# Target maximum zone-centre phonon frequency without LO shift in crystals that contain sulfur

Which of 14 crystals that contain sulfur has a maximum zone-centre phonon frequency without LO shift of 414 cm⁻¹, within 10 cm⁻¹? We calculate the maximum zone-centre phonon frequency without LO shift for one candidate at a time with MACE-MPA-0 in MACE. For each candidate, the volume per atom is known from earlier calculations. The table shows these values.

| candidate | structure | volume per atom (Å³) |
|---|---|---|
| Zr2TiS6 | P-3m1 | 17.82 |
| CsS2O6 | Fd-3m | 11.47 |
| Mn2TeS | P-6m2 | 20.11 |
| Sr2MgReS6 | Fm-3m | 22.41 |
| Lu8Te3SO8 | P4/mmm | 17.11 |
| SnPbSeS | R3m | 27.61 |
| Cd5TeSeS3 | Imm2 | 28.92 |
| Ge2Sn4Se3S3 | P2/m | 24.72 |
| NaLaSO | P4/nmm | 19.98 |
| HfAg2WS6 | R3 | 20.11 |
| Ba3GeS4 | Pm-3m | 30.93 |
| Zn6TeSe2S3 | P3m1 | 22.82 |
| Zn4Bi2S | P4/mmm | 25.47 |
| Mg6ZnS7 | I-4m2 | 22.77 |

Among crystals that contain sulfur, a larger volume per atom mostly goes with a lower maximum zone-centre phonon frequency without LO shift. Earlier results show this, and the search uses it.

Candidate 1 is NaLaSO, with a result of 484 cm⁻¹.

This is too high. So a crystal with a larger volume per atom is next: Sr2MgReS6, with 22.41 Å³. It gives 418 cm⁻¹.

The search is complete. This is the crystal it was looking for.